The question here is which biaxial strain in the (001) plane brings the density of LaNbO4 (C2/c) to 5.778 g/cm³, with a tolerance of 0.008 g/cm³. The runs were done with CHGNet 0.3.0 in the chgnet package. Only the settings -1.5, 0, +1.5 and +3 % are available for runs.

The first run, at +1.5 %, gives 5.618 g/cm³.

Our value is too low. It is known that stretching a crystal usually lowers its density. Following that, we try 0 % and obtain 5.691 g/cm³.

A linear estimate from the last two runs puts the target near -1.8 %. We run at -1.5 %, the closest setting available, and get 5.780 g/cm³.

This result is close enough to 5.778 g/cm³, so we stop here.